We want the pressure at which the density of ScAl2 (cubic Laves) reaches 3.098 g/cm³, within 0.010 g/cm³. PBE calculations in SIESTA answer this. Our data set gives results at 0, 3, 6 and 9 GPa only.

We start at 0 GPa. The result is 3.004 g/cm³. Physics points the way here: pressure raises the density. With the value too low, we pick 3 GPa. The result is 3.099 g/cm³. We are within the tolerance now, and the search stops after two runs.